This entry seeks the biaxial strain in the (001) plane at which SnPb2S3 (Immm) has a density of 6.73 g/cm³. A deviation of 0.02 g/cm³ is accepted. The runs use PBEsol in VASP. The permitted settings are 0, +1.5, +3 and +4.5 %. Runs at other settings are not possible.

The first run, at 0 %, gives 6.97 g/cm³. It is known that stretching a crystal usually lowers its density. The value reached so far is too high. The next run therefore uses +3 %. Its result is 6.72 g/cm³. The tolerance is met. The search is complete after two runs. Interpolation between the runs puts exactly 6.73 g/cm³ at about +2.88 %.